# Searching among indium vacancies for a chosen defect formation energy

The target is a defect formation energy of 3.613 eV, with a tolerance of 0.200 eV, and the candidates are 13 indium vacancies. Their defect formation energy is calculated one by one with PET-OMat-S in UPET 0.3.1. The following table collects the outward shift of the neighbours of every candidate, taken from earlier calculations.

| candidate | crystal structure | defect | mean outward shift of neighbours (Å) |
|---|---|---|---|
| Al3GaIn4Se12 | R3 | In vacancy (site 1 of 4), cell of 39 atoms | −0.13 |
| ZnIn2O4 | spinel | In vacancy, cell of 27 atoms | 0.20 |
| GaIn2Cu3Se6 | P-4m2 | In vacancy, cell of 23 atoms | −0.18 |
| ZnIn2S4 | – | In vacancy (4-fold site), sheet, cell of 27 atoms | −0.17 |
| AlGa3In2N6 | P3m1 | In vacancy (site 1 of 2), cell of 35 atoms | 0.06 |
| AlGaInN3 | P3m1 | In vacancy (site 2 of 2), cell of 35 atoms | 0.08 |
| In2AsP | P-4m2 | In vacancy, cell of 31 atoms | −0.28 |
| Sc2InN3 | P-3m1 | In vacancy, cell of 47 atoms | 0.09 |
| GaInAsP | C222 | In vacancy, −2.4% biaxial strain in the (110) plane, cell of 31 atoms | −0.37 |
| ZnAlInO4 | Imma | In vacancy, cell of 27 atoms | 0.07 |
| GaIn3O6 | R3 | In vacancy (site 3 of 3), cell of 39 atoms | 0.20 |
| InAlN2 | P3m1 | In vacancy (site 1 of 3), cell of 35 atoms | 0.10 |
| AlInHgSe2S2 | C2 | In vacancy, cell of 34 atoms | −0.39 |

Earlier results for indium vacancies indicate that a larger outward shift of the neighbours mostly goes together with a higher defect formation energy. The choice of candidates was based on this.

For the In vacancy in ZnIn2O4, the first candidate, the defect formation energy is 7.665 eV. Since the result lies above the target, the next candidate should have a smaller outward shift of the neighbours. This is the In vacancy in In2AsP, with −0.28 Å, and its calculation gives 3.489 eV. This crystal therefore meets the target of 3.613 eV, and no further candidates need to be examined.